**Control of the band gap of Ge3N4 (P31c) by biaxial strain in the (0001) plane**

Using GPAW with LDA, we search for the biaxial strain in the (0001) plane that brings the band gap of Ge3N4 (P31c) to 2.37 eV within 0.06 eV. Calculations are available only at 0, +1.5, +3 and +4.5 %.

At +4.5 %, the result is 1.16 eV.

Since the first run used an end setting and fell short, the remaining candidates lie on one side only. The next run, at +1.5 %, gives 2.01 eV.

A straight line through the last two runs reaches the target at about +0.2 %. The nearest available setting, 0 %, gives 2.37 eV.

With this result within tolerance, the search for 2.37 eV ends.

All runs described above are listed below in the order performed.

\begin{tabular}{lr}
\hline
strain (\%) & band gap (eV) \\
\hline
4.5 & 1.16 \\
1.5 & 2.01 \\
0 & 2.37 \\
\hline
\end{tabular}